# Looking among crystals of space group I4/mmm that contain tin for one with the wanted maximum zone-centre phonon frequency without LO shift

We want to find, among 12 crystals of space group I4/mmm that contain tin, one with a maximum zone-centre phonon frequency without LO shift of 140.3 cm⁻¹, give or take 6.0 cm⁻¹. I calculate the maximum zone-centre phonon frequency without LO shift with MACE-MPA-0 in MACE 0.3.16 for one candidate after the other. We already have the volume per atom of each candidate from earlier calculations. I have listed them here:

```
candidate      volume per atom (Å³)
Sc2FeGe2Sn4                   21.71
SrMnSn2                       28.62
NdAu2Sn2                      24.65
Sn4PbS5                       25.55
Ge4SnTe5                      28.24
InAuSn                        24.16
CuAuSn                        18.87
Ge4SnSe5                      23.73
SrCaHf4Sn2O12                 14.32
Ge4SnS5                       21.64
Sn5Te4                        33.94
InNi4Sn2Sb                    18.36
```

For crystals of space group I4/mmm that contain tin, earlier results suggest that the volume per atom and the maximum zone-centre phonon frequency without LO shift mostly move in opposite directions: a larger volume per atom tends to mean a lower maximum zone-centre phonon frequency without LO shift. I chose the candidates with this in mind.

1. First came NdAu2Sn2. Its maximum zone-centre phonon frequency without LO shift came out at 201.7 cm⁻¹.
2. The value is too high, so the next choice was Ge4SnTe5, whose volume per atom is larger at 28.24 Å³. It came out at 145.5 cm⁻¹.

With 145.5 cm⁻¹, Ge4SnTe5 meets the target of 140.3 cm⁻¹. In all, this took two runs.